## Finding the strain along [0001] under uniaxial stress at which Ti3Co3Si2Ge (P-6) has a given density of states near the Fermi level

The task is to find the strain along [0001] under uniaxial stress at which Ti3Co3Si2Ge (P-6) has a density of states near the Fermi level of 0.86 states/eV per atom. A deviation of 0.01 states/eV per atom is allowed. Each run is a calculation with LDA, done in SIESTA. Before these calculations, the structures had been relaxed with r2SCAN. Calculations are available only at -1.5, 0, +1.5 and +3 %.

First, a run at 0 %. This gives 0.79 states/eV per atom. We are too low, but one run cannot show the way. The next run is at -1.5 %. It gives 0.86 states/eV per atom. The result lies within the tolerance. We are done after two runs.